This exercise finds the share of O replaced by S giving ScBO3 (R-3c) a density of 3.45 g/cm³, within 0.04 g/cm³. All runs are r2SCAN calculations in the unnamed code. Only the settings 0, 33.3, 66.7, 83.3 and 100 % are available for runs.

A first run at 33.3 % returns 3.20 g/cm³. Too low, but a single point does not tell the direction. The second run, at 0 %, gives 3.44 g/cm³. This meets the target of 3.45 g/cm³ within the tolerance, and the search stops.